At which strain along [11-20] under uniaxial stress does the volume per atom of MgIBr (P3m1) reach 30.326 Å³, within 0.030 Å³? We answer this with PET-MAD-S 1.6+D3(BJ) calculations in UPET. Keep in mind that runs exist for -1.6, -0.8, 0, +0.8 and +1.6 % only.

The first run, at 0 %, gives 30.067 Å³. At this point the result is too low, and stretching a crystal usually gives it more volume. The search therefore continues with +0.8 %, which yields 30.191 Å³. A linear estimate based on the last two runs points to about +1.67 %. We take the nearest available setting, +1.6 %, which gives 30.333 Å³. This is within the tolerance, so the search ends here.